Which of the 13 crystals that contain aluminium has a formation energy of -1.1341 eV/atom, within 0.0400 eV/atom? We calculate the formation energy of one candidate after another with PET-OMat-S in UPET.

For reference, the table lists the mean nearest-neighbour distance of each candidate, taken from earlier calculations.

```
candidate   structure  mean nearest-neighbour distance (Å)
TaAl10Co          R-3                               2.7055
TiAl3            Pmm2                               2.7831
Al3Rh          P4/mmm                               2.6592
AlInAsP            Cc                               2.4609
AlGaInSb3        Imm2                               2.7329
AlFe2Co3        P-3m1                               2.4564
Al2GaBN4           Cm                               1.7461
Al2CuAg         P-6m2                               2.6399
NbAlRhW          P4mm                               2.6968
Al6GaBN8        F-43m                               1.8181
AlRh        CsCl type                               2.5985
AlGa3InAs5        R3m                               2.5017
AlGaIn2P4         R3m                               2.4290
```

To decide which candidate to try, we rely on earlier results for crystals that contain aluminium, in which those with a larger mean nearest-neighbour distance mostly also have a higher formation energy. Beginning with Al3Rh, we find a formation energy of -0.4880 eV/atom. The value is too high. A smaller mean nearest-neighbour distance should help, so we take Al6GaBN8, whose mean nearest-neighbour distance is 1.8181 Å, and obtain -1.1584 eV/atom. The search is thus finished after two runs, since this crystal is the one we set out to find.